### Matching a required minimum optical phonon frequency within a set of crystals with the Heusler structure that contain cobalt

Among 9 crystals with the Heusler structure that contain cobalt, I look for a minimum optical phonon frequency of 217.44 cm⁻¹ within 4.00 cm⁻¹. Each candidate is calculated in turn with MACE-MPA-0 in MACE 0.3.16.

Earlier calculations give the mean nearest-neighbour distance for each candidate, as summarised below.

| candidate | mean nearest-neighbour distance (Å) |
|---|---|
| MnAlCo2 | 2.48 |
| TaCo2Sn | 2.65 |
| Co2NiSn | 2.56 |
| Fe2CoRh | 2.55 |
| LiCo2Sn | 2.58 |
| ZnCo2As | 2.51 |
| FeCoPt2 | 2.63 |
| MnCo2Ge | 2.48 |
| CrCo2Ge | 2.49 |

I guide the selection by a trend seen in earlier results for crystals with the Heusler structure that contain cobalt: a larger mean nearest-neighbour distance mostly comes with a lower minimum optical phonon frequency.

I begin with LiCo2Sn and find a minimum optical phonon frequency of 168.09 cm⁻¹. With the result below the target, I move to ZnCo2As, whose mean nearest-neighbour distance of 2.51 Å is smaller. The calculation gives 150.21 cm⁻¹. The result for ZnCo2As moved away from the target, against the rule of thumb, so the mean nearest-neighbour distance is not all that matters. With the result below the target, I move to MnAlCo2, whose mean nearest-neighbour distance of 2.48 Å is smaller. The calculation gives 219.31 cm⁻¹. The value agrees with 217.44 cm⁻¹ within the tolerance, so this crystal is the answer to the search.